### The minimum direct gap of LiAlSn2O6 (R3) as a function of the biaxial strain in the (0001) plane

Our aim is a minimum direct gap of 2.05 eV for LiAlSn2O6 (R3), within 0.04 eV, by choosing the biaxial strain in the (0001) plane. We find the right setting through PBEsol calculations done with SIESTA 5.4.2. Keep in mind that runs are possible at -1.2, 0, +1.2 and +2.4 % and at no other settings.

We start with +1.2 % and obtain 2.15 eV.

The value is above the target. With only one run we cannot yet tell the direction, so we try −1.2 % next, which gives 2.44 eV.

If we draw a straight line through the last two results, it meets the target near +2.0 %. We therefore run at +2.4 %, the closest available setting, and obtain 1.93 eV.

The search ends without a matching setting. The settings +1.2 % and +2.4 % are neighbours, and the target of 2.05 eV lies between their results, but neither result falls within the tolerance. The closer of the two is +1.2 %, with 2.15 eV. A straight line between the two results would reach the target at about +1.7 %.